We sought the pressure at which the lattice thermal conductivity at 300 K of BeS (zinc blende) reaches 228.6 W/(m K), within 7.0 W/(m K), using PBEsol calculations in GPAW 26.7.0. Runs can be carried out only at 0, 3, 6, 9 and 12 GPa, with no intermediate settings.

The first run, at 0 GPa, gives 185.6 W/(m K). With the first run placed at one end of the range of settings and its result too low, all remaining candidates lie on a single side. Among them, 6 GPa comes next, and it gives 265.6 W/(m K). The linear estimate based on the last two runs is about 3.2 GPa, and the closest setting that can be used, 3 GPa, gives 226.6 W/(m K). With this result inside the tolerance, the search stops, having taken three runs in total.

For completeness, every run discussed in this section is collected in the following table in chronological order.

```
pressure (GPa)  lattice thermal conductivity at 300 K (W/(m K))
0                                                         185.6
6                                                         265.6
3                                                         226.6
```